## Search among crystals that contain zirconium for a target formation energy

This search determines which of 13 crystals that contain zirconium reaches a formation energy of −1.87 eV/atom within 0.04 eV/atom. The formation energy is obtained with PBE+D3(BJ) in VASP, for one candidate per run. The candidates and their mean nearest-neighbour distance, as obtained in earlier calculations:

```
candidate,structure,mean nearest-neighbour distance (Å)
ZrAg2WS4,P3m1,2.4649
ZrPtTe2Se2,P2/m,2.6581
ZrHfBr2Cl6,P1,2.4183
ZrBr3Cl,P1,2.5063
ZrTi2S6,P-3m1,2.4628
ZrSn4TeSe9,P3m1,2.7379
ZrHfTiS6,R3,2.4626
Zr2Br7Cl,P1,2.5371
ZrWSe2S2,P3m1,2.5271
ZrSnS4,P-3m1,2.5688
ZrHfI4Cl4,P2,2.5611
Zr2Br5Cl3,P1,2.4901
ZrTiTeSe3,P2_1/m,2.6255
```

Among crystals that contain zirconium, a larger mean nearest-neighbour distance has mostly gone with a higher formation energy in earlier results. The next candidate is chosen on this basis.

1. The first candidate is ZrTi2S6. Its formation energy is −1.46 eV/atom.
2. To lower the result, ZrHfBr2Cl6 is chosen, whose mean nearest-neighbour distance is smaller (2.4183 Å). Its value is −1.86 eV/atom.

This crystal meets the criterion, which concludes the search.